### Matching a target effective electron mass among crystals that contain cadmium

Among 10 crystals that contain cadmium, a crystal with an effective electron mass of 0.09 mₑ, within 0.01 mₑ, was sought. Candidates were calculated one after another with LDA in CP2K. The geometries used here came from an earlier relaxation with PBE. Values of the band gap, taken from earlier calculations, were available for all candidates and are listed below.

| candidate | band gap (eV) |
|---|---|
| CdS (P6_3mc) | 0.73 |
| Ca2ZnCdO4 (Pm) | 1.36 |
| Mg3CdGe4O8 (Pm) | 1.25 |
| Mg2ZnCdO4 (Pm) | 1.01 |
| MgZn2CdO4 (Pm) | 0.57 |
| ZnCdSn2O6 (R3) | 0.86 |
| Cd2GeSnO6 (R3) | 0.86 |
| ZnCd5Se6 (R3) | 0.32 |
| AlInCdO4 (Imma) | 1.28 |
| MgZnCdO3 (P3m1) | 0.81 |

In earlier results for crystals that contain cadmium, those with a larger band gap had mostly shown a larger effective electron mass. The candidates were selected on this basis.

The search started with Cd2GeSnO6, for which the result was 0.14 mₑ. The result exceeded the target, and CdS, whose band gap was 0.73 eV, was chosen for its smaller band gap. It gave 0.08 mₑ. With this result, the crystal that had been sought was found after two runs.